Screening crystals of space group I-4m2 by estimated Vickers hardness

Which of 13 crystals of space group I-4m2 has an estimated Vickers hardness of 8.50 GPa, within 0.30 GPa? To answer this, we calculated the estimated Vickers hardness of the candidates one at a time, with r2SCAN in the unnamed code. For each of the candidates, the volume per atom is available from previous calculations, as shown below.

\begin{tabular}{lr}
\hline
candidate & volume per atom (Å³) \\
\hline
Si4Ge5Sn & 22.646 \\
In3Sb2P & 31.856 \\
AlGa2As3 & 22.800 \\
AlGa2Sb3 & 29.055 \\
Ga3SbAs2 & 24.705 \\
Al3As2P & 22.073 \\
Si2Ge3C & 18.004 \\
Ga3As2P & 21.880 \\
In5Sb2P3 & 29.288 \\
AlGa2P3 & 20.362 \\
AlGa2N3 & 11.050 \\
In3SbP2 & 28.689 \\
In5As2P3 & 26.820 \\
\hline
\end{tabular}

Within crystals of space group I-4m2, earlier results show the volume per atom and the estimated Vickers hardness moving in opposite directions for the most part, with a larger volume per atom mostly meaning a lower estimated Vickers hardness, and this informed the order of the search.

The first candidate was Ga3As2P, whose estimated Vickers hardness came out as 7.68 GPa. With the value below the target, we moved to AlGa2P3, whose volume per atom of 20.362 Å³ is smaller, and found 8.38 GPa. That matches the target of 8.50 GPa, and the search was complete.